The pressure at which Ti2SN2 (Cmc2_1) attains a volume per atom of 15.894 Å³, within 0.200 Å³, is sought through calculations with PBEsol in VASP. The computed data cover only the settings 0, 2, 4 and 8 GPa.

At 0 GPa the result is 17.652 Å³.

With the current value too high, the search moves to 4 GPa, because pressure lowers the volume per atom. This setting gives 15.999 Å³. The result matches the target of 15.894 Å³ within the tolerance, so the search ends after two runs.